Calculations with r2SCAN in the unnamed code serve to find the uniaxial strain along z at which the band gap of GaP (zinc blende) equals 1.72 eV within 0.02 eV. No settings other than -3, -2.5, -2, -1.5, -1, -0.5 and 0 % were accessible to the calculations.

The initial run at −2 % yields 1.61 eV. This is too low, and a single run does not show which way to go, so a second run is made at −0.5 %. It gives 1.79 eV. Drawn through the last two runs, a straight line meets the target at about −1.08 %. The next run is at −1 %, the nearest setting, and gives 1.73 eV. The result meets the target of 1.72 eV within the tolerance, so the search stops here.